At what thickness of a film with (010) faces is the mean nearest-neighbour distance of Ga (Cmce) equal to 2.5661 Å, within 0.0030 Å? PBEsol calculations in GPAW 26.7.0 give the answer. The search is limited to 7.6, 11.5, 15.3 and 19.1 Å, as runs at other settings are not possible.

First run: 11.5 Å, result 2.5977 Å. The result is too high, and a single run cannot tell which way to move. At 7.6 Å it is 2.6278 Å. The last step went the wrong way. The next run goes to the other side, at 15.3 Å, and gives 2.5802 Å. The direction holds, so the next run continues to 19.1 Å. It gives 2.5651 Å. Close enough to the target. Search finished after four runs.